**Finding the right mean nearest-neighbour distance among crystals that contain magnesium**

Calculations with PBEsol in GPAW, made one candidate at a time, are used to find which of 11 crystals that contain magnesium reaches a mean nearest-neighbour distance of 1.9091 Å, within 0.0400 Å.

Each candidate comes with a known mean atomic mass, listed here:

```json
[
  {"candidate": "Mg3ZnSi4O12", "structure": "C2", "mean atomic mass (u)": 22.13},
  {"candidate": "MgZnAl4O8", "structure": "F-43m", "mean atomic mass (u)": 23.26},
  {"candidate": "Mg2ZnGeO4", "structure": "P4mm", "mean atomic mass (u)": 31.33},
  {"candidate": "MgGeP2", "structure": "R-3m", "mean atomic mass (u)": 39.72},
  {"candidate": "Mg4GaRe", "structure": "F-43m", "mean atomic mass (u)": 58.86},
  {"candidate": "BaMg2Pb2", "structure": "P4/nmm", "mean atomic mass (u)": 120.07},
  {"candidate": "MgAl4CdO8", "structure": "F-43m", "mean atomic mass (u)": 26.62},
  {"candidate": "Mg3Ag2Se4", "structure": "P-43m", "mean atomic mass (u)": 67.17},
  {"candidate": "MgOsO3", "structure": "R-3", "mean atomic mass (u)": 52.51},
  {"candidate": "MgCo", "structure": "WC type", "mean atomic mass (u)": 41.62},
  {"candidate": "MgZrInRu", "structure": "P4mm", "mean atomic mass (u)": 82.85}
]
```

For crystals that contain magnesium, past results indicate that the mean atomic mass and the mean nearest-neighbour distance tend to rise together. A higher mean atomic mass therefore points to a larger mean nearest-neighbour distance, which informs the next choice.

First up is Mg3Ag2Se4: its mean nearest-neighbour distance comes out at 2.6214 Å.

The last result is too high. Going to a lower mean atomic mass means Mg3ZnSi4O12, with 22.13 u, and its result is 1.7114 Å.

A straight line through the last two results puts the target at a mean atomic mass of about 31.92 u. The nearest of the remaining candidates is Mg2ZnGeO4, at 31.33 u, and it gives 2.0804 Å.

A linear estimate from the two latest results places the target at about 27.06 u in mean atomic mass. MgAl4CdO8, at 26.62 u, is the closest remaining candidate, giving 1.9483 Å.

This crystal is the one the search set out to find.